This section determines the strain along [001] under uniaxial stress that brings the mean nearest-neighbour distance of TiAg (P4/nmm) to 2.8093 Å, to within 0.0005 Å, using PBEsol as implemented in VASP. Calculations are available only at the settings 0, +0.75, +1.5 and +2.25 %.

The first run, at 0 %, gives 2.8190 Å.
First run: extreme setting, value too high. Only the settings on one side remain, so +0.75 % comes next. Result: 2.8155 Å.
The last two results, joined by a straight line, point to about +2.08 %. Since the nearest available setting is +2.25 %, the next run is made there. It gives 2.8096 Å.
This is close enough to the target of 2.8093 Å, and the search stops.

The complete sequence of runs is shown in the table that follows, from first to last.

| strain (%) | mean nearest-neighbour distance (Å) |
|---|---|
| 0 | 2.8190 |
| 0.75 | 2.8155 |
| 2.25 | 2.8096 |